## Finding a target band gap among crystals that contain hafnium

Candidates: 13 crystals that contain hafnium. Target: a band gap of 4.76 eV, within 0.20 eV. Method LAK, code VASP, one candidate per run. Structure relaxation was done separately, with PBEsol, before these calculations.

Known values of mean atomic mass for the candidates:

| candidate | mean atomic mass (u) |
|---|---|
| Ba3ZrHfO7 (I4mm) | 66.14 |
| HfNbN2 (P4/mmm) | 74.85 |
| HfVO4 (P2_1/c) | 48.90 |
| Hf2SiGeO8 (I-4) | 48.81 |
| Hf4C3N (Pm-3m) | 95.50 |
| BaCaHfSnO6 (F-43m) | 57.06 |
| HfTi3O8 (Immm) | 37.51 |
| Hf2Ti2VN5 (I4/mmm) | 57.37 |
| Rb4HfPtBr12 (P-3m1) | 93.02 |
| ZrHf2W3N6 (P-6) | 90.31 |
| HfNb2Mo3N6 (P-6m2) | 61.35 |
| ZrHfGe2Se8 (C222) | 87.23 |
| HfSiO4 (F-43m) | 45.10 |

Earlier results for crystals that contain hafnium show that those with a higher mean atomic mass mostly have a smaller band gap. This guides the choice. Starting with Hf2SiGeO8 gives a band gap of 5.50 eV. To bring the value down, BaCaHfSnO6 is taken next, with a higher mean atomic mass of 57.06 u. It gives 4.81 eV. This is the crystal sought, and the search ends.